A crystal with a minimum direct gap of 2.28 eV within 0.06 eV is sought among 10 crystals of space group I2_12_12_1. The calculations, performed one candidate at a time, employ r2SCAN in GPAW.

Previously calculated values of the mean nearest-neighbour distance are available for all candidates and are reported in the table that follows.

```
candidate  mean nearest-neighbour distance (Å)
GaAgTeS                                 2.4674
SnSeS                                   2.4563
ZnSiSbAs                                2.4651
InAgTeS                                 2.5988
GeSeS                                   2.2811
CdSiSbAs                                2.5129
LaTiNO2                                 2.0807
ScAgTeS                                 2.5720
AlAgSeS                                 2.3741
MgSiSbAs                                2.5010
```

Earlier results for crystals of space group I2_12_12_1 show that those with a larger mean nearest-neighbour distance mostly have a smaller minimum direct gap. This tendency guides the choice of candidates.

The search starts with AlAgSeS, which gives 2.14 eV.

The value lies below the target. The next candidate, GeSeS, has a smaller mean nearest-neighbour distance of 2.2811 Å and gives 2.30 eV.

This identifies the crystal sought, and no further candidates need to be examined.